**Matching a target minimum direct gap among crystals of space group P2**

Target: a minimum direct gap of 1.9 eV, within 0.2 eV. Candidates: 9 crystals of space group P2. Method: HSE06@PBE in GPAW, one calculation per candidate. Structure relaxation was done separately, with r2SCAN, ahead of the calculations reported here. The mean atomic mass of each candidate is already known and is listed below.

| candidate | mean atomic mass (u) |
|---|---|
| MgZnMo2O8 | 34.13 |
| MgCdW2O8 | 52.70 |
| SiGePbO6 | 44.88 |
| HfSiO4 | 45.10 |
| ZrSiGeO6 | 31.99 |
| ZnCd5SeS5 | 72.23 |
| Lu2TaNbO8 | 62.65 |
| ZrSiO4 | 30.55 |
| Ga8As5P3 | 64.08 |

For crystals of space group P2, earlier data suggest the mean atomic mass and the minimum direct gap mostly move in opposite directions: a higher mean atomic mass usually means a smaller minimum direct gap. This steers the search.

For the first candidate, Lu2TaNbO8, the calculated minimum direct gap is 5.8 eV.

The result is above the target. Moving to a higher mean atomic mass, we try ZnCd5SeS5 (72.23 u), which gives 2.0 eV.

This crystal fits the target, and the search ends here.